## Reaching a wanted mean nearest-neighbour distance in BaCaSeO (P4/mmm) by adjusting the pressure

The question for BaCaSeO (P4/mmm) is this: at which pressure does its mean nearest-neighbour distance come to 2.7930 Å, within 0.0030 Å? Calculations with PBE in Quantum ESPRESSO will tell us. We should keep in mind that runs are possible only at 0, 1.5, 3 and 4.5 GPa.

Our first run is made at 4.5 GPa and returns 2.7739 Å.

So far the result is too low. Physics tells us that pressure usually brings the atoms closer together, and following that hint we move to 3 GPa, where the value comes out at 2.7913 Å.

At 3 GPa we have 2.7913 Å, close enough to 2.7930 Å, and the search is complete after two runs.